# On the strain along [001] under uniaxial stress needed for a given band gap in LaAlO3 (cubic perovskite)

Which strain along [001] under uniaxial stress gives LaAlO3 (cubic perovskite) a band gap of 3.398 eV, within 0.020 eV, is determined here by calculations with PBEsol in FLEUR. Prior to the calculations, PBE was used to relax the crystal structures. Runs could be performed at 0, +1, +2 and +3 % and at no other settings.

A first calculation at +2 % gives 3.061 eV.

This is too low, and one run does not show which way to go, so a second run is made at 0 %. It gives 3.385 eV. Since this is within the tolerance of the target value, the search was complete after two runs.